Searching crystals of three elements for a given maximum instantaneous d-shell moment

Here's a search through 14 crystals of three elements for a maximum instantaneous d-shell moment of 0.77 μB (tolerance 0.09 μB). Each maximum instantaneous d-shell moment is a PBEsol+DMFT calculation in w2dynamics, done one candidate at a time. Structural relaxation was done separately, with PBEsol, before any of these values were calculated. The DMFT results are for the paramagnetic state at 600 K. From earlier calculations we already know the maximum lasting d-shell moment of every candidate:

```
candidate         structure  max. lasting moment of a d shell (μB)
Ti3CoS6                 R-3                                    0.7
FeNiPt2                P2/m                                    2.7
MnGaNi             P6_3/mmc                                    3.2
CaMn2P2               P-3m1                                    1.8
Hf5NbC3                P31m                                    0.1
BaNbO3     cubic perovskite                                    0.2
AlGaFe3                R-3m                                    1.2
Mg2VO3                 C2/m                                    2.9
Ga2Fe4Co               R-3m                                    1.9
GaRu3Ge2             P6/mmm                                    0.3
MgVS2                  C2/m                                    2.9
HfAlPd2             Heusler                                    0.0
CrPdPt2              P4/mmm                                    3.5
AlFeO3                  R3c                                    4.7
```

The earlier results for crystals of three elements point to a trend: a larger maximum lasting d-shell moment mostly goes along with a larger maximum instantaneous d-shell moment. That's what guides the choice here.

MgVS2 comes first, at 3.05 μB. Too high. Moving to a smaller maximum lasting d-shell moment, the next candidate is HfAlPd2 (0.0 μB), which gives 0.78 μB. This one meets the target of 0.77 μB, so the search ends here after two runs.